Tuning the uniaxial stress of Nb2Si3C5 (R3m) by strain along [0001] under uniaxial stress

For Nb2Si3C5 (R3m) I looked for the strain along [0001] under uniaxial stress that gives a uniaxial stress of 6.9 GPa, accepting a deviation of up to 0.7 GPa. The calculations were done with PBEsol in VASP. Runs are available only at -2, -1, +1 and +2 %.

Starting point: +1 %, with a result of 3.3 GPa. Status: the value is too low. From physics, more stretching needs more tensile stress. I therefore ran +2 % next, which returned 6.5 GPa. This value is acceptable, and I stopped the search.